A sequence of runs with rigid-ion Morse in LAMMPS is carried out to identify the biaxial strain in the (0001) plane at which the mean nearest-neighbour distance of MgZnO2 (R-3m) equals 2.1097 Å within 0.0020 Å. The settings considered here are restricted to -2.4, -1.2, 0, +1.2 and +2.4 %.

The search is begun at 0 %, where 2.0968 Å is found. It is known that stretching a crystal usually moves its atoms apart. With the current value too low, the calculation was therefore repeated at +2.4 %, which yielded 2.1206 Å. A linear estimate from the last two runs places the target near +1.3 %. The closest setting available is +1.2 %, and it yields 2.1086 Å. This lies within the tolerance, and the search was concluded after three runs.